### Choosing the share of Si replaced by Sn at which Si (diamond) attains a required lattice parameter a

For Si (diamond), which share of Si replaced by Sn gives a lattice parameter a of 6.029 Å, within 0.060 Å? We answer this with calculations in SIESTA, using WC. Calculations can be run only at the following settings: 0, 37.5, 50, 75 and 100 %.

The search starts at 75 %. The result there is 6.296 Å.

That is too high, and one run does not show which way to go, so a second run is made at 100 %. It gives 6.569 Å.

A linear estimate from the last two runs puts the target at roughly 51 %. We therefore run at 50 %, the closest available setting, and obtain 6.026 Å.

That is close enough to the target to count, and the search ends here.